Which of 11 sheets that contain selenium has a band gap of 1.14 eV, within 0.06 eV? Candidates are calculated one by one, using rev-vdW-DF2 in Quantum ESPRESSO. Values of mean nearest-neighbour distance from earlier calculations are available for all candidates and are given here.

```
candidate                    form  mean nearest-neighbour distance (Å)
SnBi2Te2Se2              2 layers                               2.9740
SnSeS        parallel, Se over Sn                               2.6454
Zr3Te2Se4            single layer                               2.7397
GaSe                     2 layers                               2.4648
Mo4Se5S3                 2 layers                               2.4602
Mo3TeSe5                 2 layers                               2.5556
Bi2Se3                   3 layers                               2.9159
Ge2TeSe                  2 layers                               2.6832
ZrSe2                    3 layers                               2.6951
Ga2In2SeS3           single layer                               2.4092
SnTeSe               single layer                               2.8382
```

For sheets that contain selenium, previous results indicate that the band gap is mostly smaller where the mean nearest-neighbour distance is larger. The choice of the next candidate follows this trend. We began with Bi2Se3, which gives 0.40 eV. Next comes ZrSe2, chosen for its smaller mean nearest-neighbour distance of 2.6951 Å because the last result was too low, and it yields 0.30 eV. ZrSe2 went the wrong way, against the expected trend. Evidently the mean nearest-neighbour distance does not decide the matter alone. Next comes Mo4Se5S3, chosen for its smaller mean nearest-neighbour distance of 2.4602 Å because the last result was too low, and it yields 1.21 eV. The last two results, joined by a straight line, point to a mean nearest-neighbour distance of about 2.4783 Å. GaSe, with 2.4648 Å, is the closest remaining candidate and gives 1.38 eV. The result for GaSe moved away from the target, contrary to the rule of thumb, so the mean nearest-neighbour distance is not the only factor at work. Being too high, this points towards a larger mean nearest-neighbour distance. The candidate Mo3TeSe5, with a mean nearest-neighbour distance of 2.5556 Å, gives 1.11 eV. This is the crystal sought, and the search ends after five runs.